Calculations with PBEsol, performed in the unnamed code, are used to determine the isotropic strain at which the band gap of CdIn2Te4 (I-4) equals 0.71 eV to within 0.01 eV. Within this study, a crystal can be evaluated at -3, -2.25, -1.5, -0.75 and 0 % only.

Starting at 0 %, one obtains 0.80 eV.

The first run lay at the limit of the available settings, and its value is too high. Of the settings left, -1.5 % is taken next. The result is 0.78 eV.

The previous step went the right way without going far enough. A run at -3 %, beyond it, yields 0.71 eV.

With this result inside the tolerance, the search is complete after three runs.